Formation energy of Ca3P2O8 (R-3m) as a function of share of Ca replaced by Mg

The runs below seek the share of Ca replaced by Mg at which Ca3P2O8 (R-3m) has a formation energy of -2.463 eV/atom, within 0.020 eV/atom. All of them were carried out with PBE in SIESTA. Because runs are possible only at 0, 33.3, 66.7 and 100 %, any setting outside this list lies beyond what the data set can address.

The initial run is made at 0 % and gives -2.820 eV/atom. The search began at one end of the settings, where the result turned out too low. Only one direction was left open after that, and the following run, at 33.3 %, gave -2.639 eV/atom. A linear estimate from the last two runs places the target near 66 %, so the next run is made at the nearest available setting, 66.7 %. It yields -2.471 eV/atom. That result lies close enough to the target of -2.463 eV/atom, and no further runs were needed.